The aim is to find the biaxial strain in the (10-10) plane at which the density of Zn5CdSeS5 (P3m1) comes to 4.520 g/cm³, within 0.008 g/cm³, using Stillinger-Weber calculations in LAMMPS. The accessible settings are limited to -1.6, -0.8, 0, +0.8 and +1.6 %, and no intermediate values can be run.

A first run at 0 % yields 4.447 g/cm³.
So far the result is too low, and stretching a crystal usually lowers its density. This points to −0.8 % as the next setting, which yields 4.486 g/cm³.
Drawing a straight line through the last two results points to about −1.50 %. At −1.6 %, the nearest setting available, the result is 4.524 g/cm³.
This meets the target of 4.520 g/cm³ within the tolerance, and no further runs are needed after three runs.